The question is at which biaxial strain in its plane the band gap of Li4I2O (single layer) reaches 4.86 eV, within 0.01 eV, and MS2 calculations in GPAW 26.7.0 are used to find it. The crystal structures were relaxed beforehand with PBEsol. Runs are only possible at 0, +0.75, +1.5 and +2.25 %, so the answer has to come from one of those settings.

The search begins at +1.5 %, which gives 4.91 eV.
The result lies above the target, and a second run at 0 % is needed to see which way the value moves. It comes out at 4.97 eV.
From a straight line through the last two runs, the target should be met at around +2.75 %. The closest setting is +2.25 %, and it gives 4.86 eV.
This is close enough to the target of 4.86 eV, and the search ends after three runs.